# Setting the maximum atomic spin moment of VW3SeS7 (P3m1) through adjustment of the biaxial strain in the (0001) plane

The question addressed here is which biaxial strain in the (0001) plane gives VW3SeS7 (P3m1) a maximum atomic spin moment of 0.671 μB, to within 0.008 μB. Runs are carried out with PBE+D3(BJ) in VASP. Calculations can be run only at the following settings: -2, -1, 0, +1 and +2 %.

At -1 %, the starting point, the result is 0.633 μB. The value is too low. With only one point there is no indication of direction, so a second run follows at 0 %, giving 0.667 μB. With this the target of 0.671 μB is met to within tolerance, and no further runs are needed.